### Finding the strain along [110] under uniaxial stress that gives LiZnP (half-Heusler) the wanted volume per atom

Using SCAN in GPAW, I search for the strain along [110] under uniaxial stress at which the volume per atom of LiZnP (half-Heusler) equals 15.546 Å³, within 0.010 Å³. I can only run the calculation at the following settings: 0, +0.75, +1.5 and +2.25 %.

A run at 0 % comes first, and it yields 15.391 Å³.

My result is too low at this point. Since stretching a crystal usually gives it more volume, the next setting should be +1.5 %. It gives 15.542 Å³. This is within the tolerance, so the search ends here.